Among 13 crystals of three elements, we look for one with a volume per atom of 11.231 Å³, to within 0.600 Å³. Each candidate is calculated in turn, with MACE-MPA-0+D3(BJ) in MACE 0.3.16. The mean atomic mass is already known for every candidate, as listed below.

| candidate | structure | mean atomic mass (u) |
|---|---|---|
| Mg3H4O5 | P-3m1 | 13.1 |
| NaSbO3 | P4/mbm | 38.5 |
| Mg2PbI6 | R3m | 113.0 |
| CdSnO2 | P4/nmm | 65.8 |
| ZnSnO2 | P2_1/m | 54.0 |
| LaAlO3 | R-3c | 42.8 |
| ZnGa2S4 | I-42m | 47.6 |
| HfSi3O8 | Immm | 32.6 |
| Cd2P2O7 | C2/m | 36.3 |
| In2SeS | Pmn2_1 | 85.2 |
| ZrHfS4 | C2/m | 66.3 |
| Cd3S3O10 | P2_1 | 37.1 |
| Al2SbP | P3m1 | 51.7 |

For crystals of three elements, earlier results suggest a simple rule: a higher mean atomic mass mostly means a larger volume per atom. We follow it here. The first candidate, HfSi3O8, comes out at 9.020 Å³. Since the result is below the target, we pick NaSbO3, with a higher mean atomic mass of 38.5 u. Result: 11.669 Å³. That matches 11.231 Å³ within the tolerance, so this crystal is our answer.